Screening crystals of four elements by elastic constant C11

Among 15 crystals of four elements, we search for one whose elastic constant C11 is 383.50 GPa within 10.00 GPa. The candidates are calculated one by one with PBEsol, using Quantum ESPRESSO 7.5.

We start from results that are already available. Earlier calculations give the following values of formation energy for the candidates.

```
candidate   structure  formation energy (eV/atom)
ScAl2InO6       P-3m1                       -2.86
MgCu2SiS4       I-42m                       -0.75
SrHfAl2O6      P4/mmm                       -3.04
Li2VSbO6          R-3                       -1.97
Cs2LiAlH6       Fm-3m                       -0.29
Al2InSbAs2      I-4m2                       -0.23
LaSc2S4I       P4/mmm                       -1.83
BaZnAsF        P4/nmm                       -1.89
Ba2MgTeO6       Fm-3m                       -2.32
Cd3HgTeSe3       P3m1                       -0.42
KHgAs3O6           R3                       -1.11
MgZnCd2O4        P3m1                       -1.49
NbAu3Te3Se        R3m                       -0.21
ZnHgTeSe          R3m                       -0.27
ScAlGaN3         P3m1                       -1.16
```

In crystals of four elements, as earlier results show, the elastic constant C11 mostly decreases as the formation energy becomes higher. This served as our guide in the search.

1. The first candidate is Cs2LiAlH6, and its elastic constant C11 comes out as 28.34 GPa.
2. To bring the value up, we take ScAl2InO6, which has a lower formation energy (-2.86 eV/atom). This gives 313.01 GPa.
3. The last result falls short, so we go to SrHfAl2O6, where the formation energy is lower (-3.04 eV/atom). The calculation gives 380.59 GPa.

This is the crystal we were looking for, so the search ends here.